Calculations with SevenNet-l3i5 (SevenNet) are used to find the pressure that brings the change in volume per atom of Re7Mo3 (P3m1) to -3.4 %, within 0.1 %. Calculations are available only at the following settings: 2.5, 5, 7.5 and 10 GPa.

The search starts at 5 GPa, giving -1.9 %. The result is above the target. A single run does not indicate the direction, so 7.5 GPa is tested next, giving -2.7 %. From a straight line through the last two runs, the target lies at about 9.7 GPa. The run at 10 GPa, the closest available setting, gives -3.5 %. This lies within the tolerance, and the search ends.